Which of 11 crystals with the Heusler structure has a Fermi velocity of 4.38 ×10⁵ m/s, within 0.40 ×10⁵ m/s? The Fermi velocity is calculated for one candidate at a time with PBEsol in GPAW.

The mean nearest-neighbour distance of each candidate is known from earlier calculations and is listed below.

```
candidate  mean nearest-neighbour distance (Å)
LiInAg2                                   2.82
LiIn2Rh                                   2.78
CdAg2Sn                                   2.94
CrRu2Si                                   2.54
LiPdSn2                                   2.89
Au2PdSn                                   2.84
LiIn2Ir                                   2.79
Li2AgAu                                   2.68
ScGaAg2                                   2.81
MnAlPt2                                   2.65
Ni2RuPb                                   2.63
```

Earlier results for crystals with the Heusler structure show that those with a larger mean nearest-neighbour distance mostly also have a higher Fermi velocity. This relation guides the choice of the next candidate. CrRu2Si is calculated first. Its Fermi velocity is 1.29 ×10⁵ m/s. The last value being too low, Li2AgAu follows, with a larger mean nearest-neighbour distance of 2.68 Å. It returns 9.79 ×10⁵ m/s. Drawing a straight line through the last two points gives a mean nearest-neighbour distance of approximately 2.59 Å. Among the candidates not yet calculated, Ni2RuPb (2.63 Å) is nearest, and it gives 1.61 ×10⁵ m/s. The straight line through the two most recent results reaches the target near a mean nearest-neighbour distance of 2.65 Å. MnAlPt2, with 2.65 Å, is the closest candidate left. Its result is 6.30 ×10⁵ m/s. For the target of 4.38 ×10⁵ m/s, the mean nearest-neighbour distance should lie between 2.63 Å and 2.65 Å, according to the results obtained and the rule applied throughout the search. No untried candidate falls within that window, and the search therefore ends here without a result. The closest value, 6.30 ×10⁵ m/s, was found for MnAlPt2.